The goal here is to find the strain along [111] under uniaxial stress at which CdTe (zinc blende) has a mean nearest-neighbour distance of 2.802 Å, within 0.003 Å. We answer this with bond-order, using LAMMPS 22 Jul 2025. Keep in mind that the settings are fixed in advance. Only -2.4, -1.2, 0, +1.2 and +2.4 % can be used.

We start at 0 %. This gives 2.808 Å. At this point the value is too high. It is known that stretching a crystal usually moves its atoms apart, so the search moves to -2.4 %. The result there is 2.781 Å.

The target is bracketed by the runs at -2.4 % and 0 %. A run at -1.2 %, in between, gives 2.794 Å. The search ends without a match. Between -1.2 % and 0 % the result passes 2.802 Å, yet both values stay outside the tolerance. The best available choice is 0 %, which gives 2.808 Å. A linear estimate places the target at about -0.5 %.